I tried to determine the pressure at which GaAlN2 (P3m1) reaches a volume per atom of 10.53 Å³, allowing a deviation of 0.02 Å³. All runs were done with PBEsol in VASP 6.6.1. Only 0, 2.5, 5 and 7.5 GPa could be used as settings in my runs.

For a starting point I chose 0 GPa. This gave 10.91 Å³. Because pressure lowers the volume per atom, and my value was too high, I tried 2.5 GPa next and obtained 10.78 Å³.

I drew a straight line through my last two results, which crosses the target near 7.3 GPa. The nearest setting available was 7.5 GPa, giving 10.53 Å³. Because this result is within the tolerance of the target, I did not need any further runs.